In this exercise I search 8 crystals of space group I4/mmm that contain silver for a basal-plane Drude plasma energy of 8.741 eV, within 0.200 eV, calculating one candidate at a time with PBEsol in GPAW 26.7.0. The table below lists the volume per atom of each candidate, taken from earlier calculations.

| candidate | volume per atom (Å³) |
|---|---|
| LuAg2 | 19.49 |
| Hf2Ag | 19.95 |
| ScAg2 | 17.98 |
| AgAu2 | 17.02 |
| CuAg3 | 15.43 |
| Cu2Ag | 13.25 |
| Zr2Ag | 20.50 |
| Al3Ag | 16.49 |

To pick candidates, I rely on what earlier results show for crystals of space group I4/mmm that contain silver: those with a larger volume per atom mostly have a lower basal-plane Drude plasma energy. I start with AgAu2. The calculation gives 8.183 eV. The result is below the target. I therefore choose CuAg3, with a smaller volume per atom of 15.43 Å³, and get 8.841 eV. This is the crystal I was looking for, so the search ends after two runs.